The target is an effective hole mass of 0.635 mₑ for SnSeS (P2/m), with an accepted deviation of 0.010 mₑ. The required number of layers is found from a series of PBE+D3(BJ) calculations in the unnamed code. Calculations can be performed only at 1, 2, 3 and 5 layers.

The search is started at 2 layers, where 0.450 mₑ is found. With the value too low and the direction unknown, the next run is placed at 5 layers, where 0.634 mₑ is found. This result is accepted as within the tolerance, and the search is concluded.